To find the thickness of a film with (110) faces at which BSb (zinc blende) has a surface energy of 1.073 J/m² within 0.010 J/m², runs at several settings are calculated with PET-OMAD-S in UPET. Calculations are available only at 3.7, 5.5, 7.4 and 9.2 Å.

At 5.5 Å, the first calculation gives 1.274 J/m². That is too high. To find out which way the value moves, a second run is made at 9.2 Å, and it gives 1.299 J/m². Since the value moved away from the target, a run on the other side is made at 3.7 Å. It yields 1.072 J/m². The target is reached within the tolerance, and the search finishes here.